This section locates, by PBE calculations in VASP, the strain along [001] under uniaxial stress for which the uniaxial stress of KNaZn2F6 (Fm-3m) equals 1.36 GPa within 0.30 GPa. Calculations are available only at -3, -1.5, +1.5 and +3 %.

The first run, at −3 %, gives −3.45 GPa.

It is known that more stretching needs more tensile stress. As the result was too low, the search moved to −1.5 % and obtained −1.60 GPa.

A straight line through the two most recent points meets the target near +0.9 %. The run at +1.5 %, the nearest possible setting, yields 1.37 GPa.

The target of 1.36 GPa is thus met within the tolerance, and the search stops here.